The search covers 13 crystals of four elements and looks for a net spin moment per atom of 0.617 μB, allowing 0.060 μB. Candidates are calculated singly with r2SCAN, using VASP 6.6.1. The geometries entering the workflow had already been relaxed using PBEsol, not the method of the property calculations.

As a starting point, the workflow draws on earlier calculations of the density of states near the Fermi level, listed here for every candidate.

| candidate | structure | DOS within 0.2 eV of the Fermi level (states/eV per atom) |
|---|---|---|
| ScFeBi2O6 | C2/m | 0.085 |
| SmFeNiSn2 | I-4m2 | 1.284 |
| HfCoNiRu | F-43m | 0.411 |
| CoRuBi2O6 | P4/mmm | 0.475 |
| Fe2Ni2Pt5Si | P4/mmm | 0.790 |
| Sr2ZrRuO6 | Amm2 | 0.192 |
| Al4CoNiPt2 | I4mm | 0.348 |
| GdCoAgB2 | I-4m2 | 0.555 |
| Al4CoNi2Ru | Pmmm | 0.287 |
| PrBi2BrO4 | P4/mmm | 0.337 |
| CdCu2SnO4 | P-3m1 | 0.329 |
| CdFe4P4S | I4/mmm | 0.789 |
| MnCrB7C | Pm | 0.258 |

The choice is guided by earlier results for crystals of four elements, where the net spin moment per atom is mostly larger when the density of states near the Fermi level is higher.

The search starts with MnCrB7C, and the calculation gives 0.066 μB. This is too low, so the next candidate should have a higher density of states near the Fermi level. The choice is GdCoAgB2, whose density of states near the Fermi level is 0.555 states/eV per atom, and it gives 1.700 μB. A linear estimate based on the last two results points to a density of states near the Fermi level of about 0.358 states/eV per atom, so Al4CoNiPt2, whose density of states near the Fermi level of 0.348 states/eV per atom is nearest among those left, is calculated next. It gives 0.119 μB. A straight line through the last two results puts the target at a density of states near the Fermi level of about 0.413 states/eV per atom. Of the remaining candidates, HfCoNiRu comes closest with 0.411 states/eV per atom, and it gives 0.687 μB. No crystal found in the search reaches 0.617 μB, and the workflow therefore closes after four runs. Following the rule used to choose candidates, and in light of the values already computed, the density of states near the Fermi level of the wanted crystal is expected to lie between 0.348 states/eV per atom and 0.411 states/eV per atom. None of the untried candidates does, so the search ends with HfCoNiRu's 0.687 μB as the closest result.